Which of 15 crystals of space group I-42m has a formation energy of −1.436 eV/atom, within 0.100 eV/atom? The formation energy is calculated with SevenNet-0 in SevenNet 0.13.0, one candidate at a time.

For all candidates the mean atomic mass is known and listed below.

| candidate | mean atomic mass (u) |
|---|---|
| NaGdTi2O6 | 37 |
| ZnAg2SnS4 | 66 |
| SrRu2PbO6 | 59 |
| Hf2InAgO6 | 68 |
| CaLi2SiO4 | 18 |
| Cu2HgSnO4 | 64 |
| SrTi2PbO6 | 49 |
| Rb3NbO8 | 40 |
| ZnCu2PbS4 | 66 |
| SrTiAl2O6 | 29 |
| LiLaSn2O6 | 48 |
| Ag2HgGeSe4 | 101 |
| Cu2ZnSnSe4 | 78 |
| BaSrHf2O6 | 68 |
| BaCaTi2O6 | 37 |

The choice is guided by earlier results for crystals of space group I-42m: a higher mean atomic mass usually comes with a higher formation energy. The search starts with Cu2ZnSnSe4, which gives −0.409 eV/atom. The value lies above the target, so SrRu2PbO6 is chosen for its lower mean atomic mass, 59 u. It yields −1.389 eV/atom. That is close enough to the target, and this crystal is the one looked for.